The biaxial strain in the (001) plane is to be found at which CdZnS2 (P-4m2) has a mean nearest-neighbour distance of 2.4159 Å, within 0.0010 Å. Calculations are done with PBE+D3(BJ) in SIESTA. Calculations are possible at -2.4, -1.2, 0, +1.2 and +2.4 % and at no other setting.

The search begins at -1.2 %, which gives 2.4025 Å. So far the result is too low. It is known that stretching a crystal usually moves its atoms apart. The next setting was therefore 0 %, which gave 2.4091 Å. A straight line through the last two runs reaches the target at about +1.2 %. The nearest available setting, +1.2 %, gives 2.4157 Å. The target is reached within the tolerance, and the search is stopped.